# Screening crystals of space group P-3m1 that contain nitrogen by density

We want to find, among 9 crystals of space group P-3m1 that contain nitrogen, one with a density of 10.29 g/cm³ give or take 0.10 g/cm³. Each candidate is calculated in turn using the unnamed code with r2SCAN. To guide the choice, here is the known mean atomic mass of each candidate.

```
candidate  mean atomic mass (u)
Zr2HfCN2                   66.8
ZrHf2CN2                   81.4
ZrTaN2                     75.0
TiTaN2                     64.2
InBi2N3                    95.8
HfTi2CN2                   52.4
VMo3N4                     49.4
HfTaN2                     96.9
Li2MnN2                    19.4
```

Previous results for crystals of space group P-3m1 that contain nitrogen show density mostly increasing with mean atomic mass, so the candidates are chosen with that in mind.

For HfTaN2, the first candidate, we get 14.18 g/cm³. That is too high, so we move to a crystal with a lower mean atomic mass: TiTaN2, at 64.2 u. It gives 10.36 g/cm³. The result lies within the tolerance, which makes this crystal the answer.